Find the biaxial strain in the (001) plane for which the band gap of Sc5In2N7 (C2/m) is 0.85 eV, to within 0.01 eV. The band gap comes from PW91 calculations in SIESTA. The crystal structures were relaxed beforehand with r2SCAN, a different method from the one used here. The available settings are -2.25, -1.5, -0.75 and 0 %. There are no runs at any other setting.

The first run is at 0 % and gives 0.88 eV. Too high at an extreme setting means the search can only move one way. The next run uses -0.75 % and returns 0.85 eV. This lies within the tolerance of the target, and the search is done.